The task here is to find the biaxial strain in the (001) plane at which the minimum direct gap of CsClO4 (F-43m) comes to 5.278 eV, within 0.004 eV. We answer it by calculation with PBE in VASP 6.6.1. Only a discrete set of settings can be examined here, namely 0, +0.8, +1.6 and +2.4 %.

At +0.8 %, the starting point, the result is 5.307 eV. That lies above the target, but from one point we cannot yet tell the direction. A second run at 0 % gives 5.338 eV. A straight line through the last two runs reaches the target at about +1.55 %. The nearest setting available is +1.6 %, which gives 5.278 eV. This lies within the tolerance of the target, so the search ends after three runs.